## Search among crystals that contain gallium for a target volume per atom

This section searches 10 crystals that contain gallium for a volume per atom of 21.092 Å³, within 0.800 Å³. Calculations are done individually with VASP, using PBE+D3(BJ).

The mean atomic mass of each candidate is already known and is listed below.

```
candidate       structure  mean atomic mass (u)
GaAuO2               P4mm                    75
LiGaI4              P-4m2                    97
AlGa3In4Se5S3          Pm                    74
Ga4AsPN2             Imm2                    52
AlGa2InTe4           P3m1                    99
AlGa3B4Sb4N4        P-6m2                    51
Ga2CO                 R3m                    42
Ga3In5Te2Se2S4       P3m1                    83
AlGa2B3N6             P-6                    24
GaInTeSe              R3m                    98
```

Among crystals that contain gallium, a higher mean atomic mass has mostly been found together with a larger volume per atom in earlier results. This trend is used to select candidates.

Starting with GaInTeSe, the result is 29.571 Å³. Since the value is above the target, AlGa3In4Se5S3 is chosen next for its lower mean atomic mass of 74 u. It yields 25.840 Å³. From a straight line through the two most recent results, the target lies at a mean atomic mass of about 43 u. The next run is therefore Ga2CO (mean atomic mass 42 u), giving 12.557 Å³. Too low. Moving to a higher mean atomic mass, the next run is Ga4AsPN2 (mean atomic mass 52 u), with a result of 19.991 Å³. The four runs completed do not yield the wanted crystal. Taken together with the search rule, they bound its mean atomic mass between 52 u and 74 u. None of the candidates not yet computed has a mean atomic mass in that interval, so the search stops here. The closest result was Ga4AsPN2's, at 19.991 Å³.